### Crystals that contain germanium: looking for a chosen maximum atomic spin moment

We look for a crystal with a maximum atomic spin moment of 0.7 μB, give or take 0.1 μB, among 12 crystals that contain germanium. The maximum atomic spin moment is computed for one candidate after another, with LDA in GPAW. The crystal structures used here had been relaxed beforehand with PBE. Below is the density of states near the Fermi level of each candidate, as found in earlier calculations.

| candidate | structure | DOS within 0.2 eV of the Fermi level (states/eV per atom) |
|---|---|---|
| MnMoGe2 | P2_1 | 0.707 |
| LaCrGe3 | P6_3/mmc | 0.390 |
| Mn5NiGeSn | Amm2 | 0.960 |
| Co5Si3Ge2 | P4/mmm | 0.831 |
| VGe2B | R3m | 0.938 |
| LaMn2Ge2 | I4/mmm | 0.702 |
| CoMoGe | P-62m | 1.429 |
| HfFeGe | P-62m | 0.754 |
| FeGe | P2_13 | 0.911 |
| Co4GePb | P-6m2 | 1.685 |
| BaMnGe | P4/nmm | 0.634 |
| TaVGe2 | R-3m | 0.950 |

For crystals that contain germanium, earlier calculations suggest that the density of states near the Fermi level and the maximum atomic spin moment tend to move in opposite directions: a higher density of states near the Fermi level mostly means a smaller maximum atomic spin moment. That guides which candidate to try. To start, we calculate MnMoGe2 and get 2.2 μB. Being too high, this points towards a higher density of states near the Fermi level. The candidate CoMoGe, with a density of states near the Fermi level of 1.429 states/eV per atom, gives 0.4 μB. Below the target. TaVGe2 has a lower density of states near the Fermi level, 0.950 states/eV per atom, and gives 0.0 μB. The result for TaVGe2 moved away from the target, against the rule of thumb, so the density of states near the Fermi level is clearly not all that counts. We carry on with the search. Since the result is too low, we look for a lower density of states near the Fermi level. Co5Si3Ge2 has 0.831 states/eV per atom. Its result is 0.5 μB. A straight line through the last two results puts the target at a density of states near the Fermi level of about 0.783 states/eV per atom. Of the candidates left, HfFeGe comes nearest (0.754 states/eV per atom), and it gives 0.7 μB. That fits the target of 0.7 μB, so this crystal is the answer.